For 10 crystals of space group I4/mcm that contain fluorine, the minimum direct gap is calculated with PBEsol in Quantum ESPRESSO 7.5, candidate by candidate, until one reaches 2.998 eV within 0.200 eV.

The table below collects the volume per atom of all candidates, as obtained in earlier calculations.

| candidate | volume per atom (Å³) |
|---|---|
| KClF4 | 16.82 |
| KBrF4 | 17.70 |
| LiHF2 | 7.70 |
| KHF2 | 13.27 |
| CaPdF4 | 13.32 |
| K3SeO4F | 16.71 |
| NaHF2 | 9.90 |
| CsHF2 | 17.95 |
| AlTlF4 | 13.76 |
| KIF4 | 19.08 |

The choice of candidate follows a trend from earlier results for crystals of space group I4/mcm that contain fluorine: where the volume per atom is larger, the minimum direct gap is mostly smaller. For LiHF2, the first candidate, the result is 7.984 eV. With the value too high, K3SeO4F follows, with a larger volume per atom of 16.71 Å³. It yields 4.200 eV. To lower the result, the search moves to a larger volume per atom, choosing KIF4 (19.08 Å³). Its result is 2.889 eV. The result is close enough to the target, and the search stops at this crystal.